Among 10 crystals of space group Pm, we seek one whose mean nearest-neighbour distance is 2.53 Å within 0.03 Å, calculating candidates one by one with LDA in VASP 6.6.1. Each candidate's mean atomic mass is known from the outset and appears in the table that follows.

```
candidate    mean atomic mass (u)
CoPd3Si2Ge2                    72
BaCaTi2O6                      37
La3YO6                         60
PdPtSiGe                      101
ZrHfTi2O8                      41
Mn3AuIrMo3                    105
Cd5Hg3Te8                     137
Ga2AsP                         61
HfSi4GeN8                      34
NiPd2PtSi4                     72
```

Which candidate to try is decided with reference to crystals of space group Pm, for which earlier work shows that a higher mean atomic mass is mostly accompanied by a larger mean nearest-neighbour distance.

1. For BaCaTi2O6, the first crystal calculated, the mean nearest-neighbour distance is 2.02 Å.
2. The value lies below the target, and PdPtSiGe, whose mean atomic mass of 101 u is higher, is tried next. The result is 2.44 Å.
3. On a linear estimate from the last two results, the target corresponds to a mean atomic mass of roughly 115 u. The closest remaining candidate is Mn3AuIrMo3, at 105 u, which yields 2.51 Å.

This crystal therefore meets the requirement, and the search is complete.